Setting the pressure to match a wanted minimum optical phonon frequency for ZnCdSeS (P3m1)

Goal of this workflow: a minimum optical phonon frequency of 39.94 cm⁻¹ (within 0.70 cm⁻¹) for ZnCdSeS (P3m1), reached by adjusting the pressure. Each run is an LDA calculation in CP2K 2026.2. The set of settings that can be run is fixed to 0, 2, 4 and 6 GPa.

To begin, we calculate at 0 GPa. The result is 44.10 cm⁻¹. With the first run at the end of the range already too high, every remaining candidate lies on one side. The workflow picks 2 GPa and obtains 39.92 cm⁻¹. Since the value is within the tolerance, the workflow stops at this point. For exactly 39.94 cm⁻¹, interpolation between the runs gives a setting of roughly 1.99 GPa.